# HfSnO4 (Cmmm): locating a target lattice parameter a as a function of pressure

For HfSnO4 (Cmmm), the pressure yielding a lattice parameter a of 6.6913 Å to within 0.0050 Å is sought. WC calculations with GPAW 26.7.0 are used for this purpose. Calculations were restricted to 0, 2.5, 5 and 7.5 GPa.

The search is started at 0 GPa, where 6.7836 Å is obtained. The current value was too high. Given that pressure usually shortens the lattice parameters, a run at 2.5 GPa was carried out, and 6.7512 Å was found.

The target is estimated at roughly 7.1 GPa by a straight line through the last two points. The calculation is performed at the nearest available setting, 7.5 GPa, giving 6.6922 Å. The result falls within the tolerance, and the search was terminated at this point.